Which of 12 films with (100) faces has a minimum direct gap of 1.30 eV, within 0.10 eV? We calculate the minimum direct gap with PBEsol in VASP, one candidate at a time. We already know the mean nearest-neighbour distance of each candidate from earlier calculations:

| candidate | crystal structure | film | mean nearest-neighbour distance (Å) |
|---|---|---|---|
| Ga5As2P3(100) | C2 | 13.1 Å | 2.4030 |
| Al2InSb3(100) | I-4m2 | 8.9 Å | 2.6920 |
| Si2CN4(100) | Aea2 | 8.3 Å | 1.4781 |
| Cu2AgCl3(100) | I-4m2 | 3.8 Å | 2.2499 |
| ZrHfO4(100) | Pmmn | 3.6 Å | 1.9792 |
| HfTiO4(100) | P-42_1m | 4.7 Å | 1.8549 |
| MgAs2O6(100) | P4_2/mnm | 4.5 Å | 1.7792 |
| MgSiO3(100) | – | 10 Å, Si at the surface | 1.7736 |
| GaInO3(100) | C2/m | 19.1 Å | 1.9067 |
| Hf3Ti2O10(100) | – | 9 Å, Ti at the surface | 1.9715 |
| SnSiO4(100) | P-42_1m | 6.7 Å | 1.7905 |
| K2HgO2(100) | I4/mmm | 3.9 Å | 2.1807 |

Earlier results for films with (100) faces show that those with a larger mean nearest-neighbour distance mostly have a smaller minimum direct gap. We use this to guide the choice. The first candidate is MgAs2O6(100). Its minimum direct gap comes out as 2.53 eV. The result is too high. We move to a larger mean nearest-neighbour distance and take K2HgO2(100) (2.1807 Å). It gives 1.91 eV. Draw a straight line through the last two results. It reaches the target near a mean nearest-neighbour distance of 2.5757 Å. The closest remaining candidate is Al2InSb3(100) (2.6920 Å), and it gives 0.96 eV. A linear estimate through the last two points gives a mean nearest-neighbour distance of about 2.5090 Å. Among the remaining crystals, Ga5As2P3(100) is nearest (2.4030 Å). We get 1.03 eV. That is too low. So next we pick a crystal with a smaller mean nearest-neighbour distance: Cu2AgCl3(100), at 2.2499 Å. It gives 1.16 eV. So far the results point to a window. The wanted crystal should have its mean nearest-neighbour distance between 2.1807 Å and 2.2499 Å. That follows from the data and from the rule we searched by. But no untried candidate sits in that window, so the search closes empty. Closest so far: Cu2AgCl3(100), with 1.16 eV.